Among 13 crystals of the CsCl type, which has an elastic constant C11 of 38.34 GPa, within 8.00 GPa? We calculate the elastic constant C11 for one candidate after another with PET-OMat-S in UPET.

The table lists the volume per atom of every candidate, taken from earlier calculations.

| candidate | volume per atom (Å³) |
|---|---|
| LiZn | 14.70 |
| CaAg | 25.75 |
| MnMo | 13.35 |
| CoGe | 12.53 |
| NaPb | 28.71 |
| NiSi | 11.25 |
| FePt | 14.20 |
| MnRu | 13.41 |
| GaAg | 17.83 |
| AlNi | 12.02 |
| ZrCu | 17.40 |
| InCu | 17.63 |
| ZnRh | 13.81 |

Among crystals of the CsCl type, a larger volume per atom mostly goes with a lower elastic constant C11, according to earlier results. The search uses this rule.

Start with NaPb. The result is 21.44 GPa.

This is too low, so a crystal with a smaller volume per atom is tried next: GaAg, whose volume per atom is 17.83 Å³. It gives 37.70 GPa.

This crystal is the one sought, and the search ends.